Finding a target density of states near the Fermi level among crystals of space group Pmm2 that contain hydrogen

We looked for a crystal among 9 crystals of space group Pmm2 that contain hydrogen whose density of states near the Fermi level is 0.510 states/eV per atom, within 0.010 states/eV per atom, calculating one candidate at a time using PBEsol in GPAW 26.7.0.

The table lists the volume per atom of the candidates, as obtained in earlier calculations.

| candidate | volume per atom (Å³) |
|---|---|
| LaGaTe2H2 | 20.3 |
| ZrV2SnH2 | 12.0 |
| YGaTe2H2 | 18.9 |
| TiHClO | 12.0 |
| ScAlTe2H2 | 16.8 |
| V2GeSnH2 | 11.4 |
| GaInTe2H2 | 18.8 |
| V2SiSnH2 | 11.1 |
| ScGaTe2H2 | 17.5 |

Among crystals of space group Pmm2 that contain hydrogen, a larger volume per atom has mostly gone with a lower density of states near the Fermi level in earlier results, and the search uses this. Starting with ScAlTe2H2, the calculated density of states near the Fermi level is 0.203 states/eV per atom. The value falls short, which points to a crystal with a smaller volume per atom. Next is V2GeSnH2 (11.4 Å³), giving 0.510 states/eV per atom. This crystal is the one we were looking for, so the search stops here.